The question for KNbO3 (cubic perovskite) is which biaxial strain in the (001) plane gives a density of 4.471 g/cm³ within 0.010 g/cm³. Runs with PBE in VASP 6.6.1 settle it. Calculations can be done at 0, +1, +2 and +3 % only, which sets the resolution of the answer.

The first run, at 0 %, gives 4.582 g/cm³. The current result is too high, and stretching a crystal usually lowers its density. The search accordingly continues with +1 % and obtains 4.508 g/cm³.

The last step went the right way but not far enough, so we continue to +2 %. It gives 4.436 g/cm³. No setting meets the tolerance. The target of 4.471 g/cm³ lies between the results for +1 % and +2 %, which are neighbouring settings, but neither is close enough. The nearer one is +2 %, with 4.436 g/cm³. A straight line between the two results reaches the target at about +1.5 %.